The aim is to establish, by r2SCAN calculations in VASP, the biaxial strain in the (100) plane at which the strain normal to the plane of YCrO3 (Pnma) equals 1.84 % to within 0.20 %. The settings that can be calculated are -2, -1, +1 and +2 %. Values in between cannot be run.

Starting at -1 %, the value obtained is 0.89 %. With the current result too low, the search moves to -2 %, because a crystal that is stretched in a plane usually gets thinner across it. The new value is 1.78 %. This meets the target of 1.84 % within tolerance. The search is complete after two runs.